Question: which of 14 single layers has an ionisation energy of 5.24 eV, within 0.06 eV? We calculate the ionisation energy with PBE0@PBE in GPAW, one candidate at a time. Before these calculations, the structures had been relaxed with r2SCAN.

Earlier calculations give the band gap for each candidate, as follows.

| candidate | band gap (eV) |
|---|---|
| ZrHf3Se8 | 2.1 |
| GaS | 3.9 |
| BaBi2Te4 | 2.2 |
| Al3Se2S | 3.4 |
| HfGeO3 | 4.8 |
| ZrNCl | 3.8 |
| WTe2 | 2.0 |
| PtSnSe4 | 2.2 |
| Cd2I2BrCl | 4.2 |
| CdMoTeO6 | 5.4 |
| PbI2 | 3.9 |
| Mg2Br3Cl | 5.5 |
| ZrHf3Se6S2 | 2.2 |
| BiSbBr2O2 | 3.3 |

Earlier results for single layers show that those with a larger band gap mostly have a higher ionisation energy. That guides the choice here.

First candidate: Al3Se2S. Its ionisation energy comes out at 6.72 eV. Above target. Next is ZrHf3Se8, with a smaller band gap of 2.1 eV. Result: 6.41 eV. The result is above the target, so we move to a smaller band gap. WTe2 has 2.0 eV and gives 5.21 eV. This is the crystal that was sought, with a value matching 5.24 eV.